### NaLi2Sb (Heusler): setting the lattice parameter a by pressure

We look for the pressure that gives NaLi2Sb (Heusler) a lattice parameter a of 6.614 Å, to within 0.020 Å. Each run is a PBEsol calculation in VASP. Only a limited set of settings is available. It consists of 0, 2.5, 5 and 7.5 GPa.

We start at 0 GPa. The result is 6.774 Å. Our value is too high. Because pressure usually shortens the lattice parameters, the search moves toward 5 GPa. That run gives 6.495 Å.

A straight line through the last two runs reaches the target near 2.9 GPa. The closest available setting is 2.5 GPa. It gives 6.616 Å. This is within the tolerance. The search ends.

Here are the runs, in the order in which they were carried out.

| pressure (GPa) | a (Å) |
|---|---|
| 0 | 6.774 |
| 5 | 6.495 |
| 2.5 | 6.616 |